Searching films with (110) faces for a target minimum direct gap

Among 10 films with (110) faces, we looked for a minimum direct gap of 1.559 eV, within 0.200 eV. The minimum direct gap was computed with PBEsol in the unnamed code for one candidate at a time.

The candidates and their mean nearest-neighbour distance, taken from earlier calculations, are given below.

```
candidate       crystal structure                     film  mean nearest-neighbour distance (Å)
Ga2AsP(110)                 I-42d                   13.7 Å                                 2.37
KNaSe(110)           half-Heusler                   12.9 Å                                 3.03
ThSiO4(110)              I4_1/amd                   10.1 Å                                 1.76
CdSn4Se5(110)                I4/m                   13.2 Å                                 2.74
GaAlN2(110)                P4/mmm                   16.6 Å                                 2.05
LaNiBi(110)          half-Heusler                    9.4 Å                                 2.64
LiF(110)                rock salt                    9.9 Å                                 1.94
Cs2SiF6(110)                Fm-3m                   12.5 Å                                 2.00
Hg5Te3Se2(110)                  –  12 Å, Se at the surface                                 2.71
GaCuSe2(110)                I-42d                   13.8 Å                                 2.37
```

Among films with (110) faces, a larger mean nearest-neighbour distance mostly goes with a smaller minimum direct gap, according to earlier results. This trend guided the search.

We began with Hg5Te3Se2(110), which gives 0.222 eV.

The value is too low. The next candidate, Ga2AsP(110), has a smaller mean nearest-neighbour distance of 2.37 Å and gives 1.127 eV.

To raise the result, we chose GaAlN2(110), whose mean nearest-neighbour distance is smaller (2.05 Å). This gives 1.486 eV.

Its value matches 1.559 eV within the tolerance, so this crystal is the one we looked for.